The task is to find, among 11 crystals with the spinel structure, a crystal whose formation energy is -2.15 eV/atom to within 0.08 eV/atom. Each candidate is calculated separately using SevenNet with SevenNet-0. For every candidate I already have the mean atomic mass, given in this table.

\begin{tabular}{lr}
\hline
candidate & mean atomic mass (u) \\
\hline
MgIn2O4 & 45 \\
ZnAl2O4 & 26 \\
LiMn2Se4 & 62 \\
ZnIn2S4 & 60 \\
MgGa2O4 & 33 \\
ZnGa2O4 & 38 \\
CuIr2S4 & 82 \\
MgAl2O4 & 20 \\
MgIn2S4 & 55 \\
In2CdO4 & 58 \\
Sc2CdS4 & 47 \\
\hline
\end{tabular}

To choose the next candidate, I relied on earlier results for crystals with the spinel structure: in these, a higher mean atomic mass mostly comes with a higher formation energy.

First I calculated MgAl2O4, and the formation energy is -3.01 eV/atom. Since the result is too low, I moved to ZnGa2O4, whose mean atomic mass is higher at 38 u. The result is -1.81 eV/atom. A straight line through the last two results puts the target at a mean atomic mass of about 33 u. Of the remaining candidates, MgGa2O4 comes nearest (33 u), and it gives -2.17 eV/atom. With this result, I have found the crystal I was looking for, after three runs.